Finding the pressure that gives ZnH6C2 (P2_1/c) the required maximum zone-centre phonon frequency without LO shift

Target: a maximum zone-centre phonon frequency without LO shift of 3116.3 cm⁻¹ for ZnH6C2 (P2_1/c), within 5.0 cm⁻¹. Setting varied: pressure. Method: rVV10 in the unnamed plane-wave code. Only the settings 0, 2, 4 and 8 GPa can be used here, so any value in between has to be judged from these runs.

The first run, at 0 GPa, gives 3026.0 cm⁻¹.

Starting from an extreme setting, the first result was too low. Settings on that side are exhausted by definition, so we move inward to 2 GPa. The result there is 3054.2 cm⁻¹.

A linear estimate from the last two runs puts the target near 6.4 GPa. We run at 8 GPa, the closest available setting, and get 3119.1 cm⁻¹.

This falls inside the tolerance, so no further runs are needed. In total the search took three runs.